We look for the biaxial strain in the (010) plane at which TiBr2F2 (Cmmm) has a minimum direct gap of 0.720 eV, within 0.006 eV. The runs use PBE+D3(BJ) in GPAW 26.7.0. Runs can be carried out at -0.8, 0, +0.8 and +1.6 % and at no other setting.

The search begins at 0 %, where the value is 0.679 eV. The value is too low, and the direction is not yet known. A second run at -0.8 % gives 0.640 eV. A straight line through the last two runs reaches the target at about +0.84 %. The nearest available setting is +0.8 %, which gives 0.716 eV. The deviation from the target 0.720 eV is within the tolerance. The search ends here.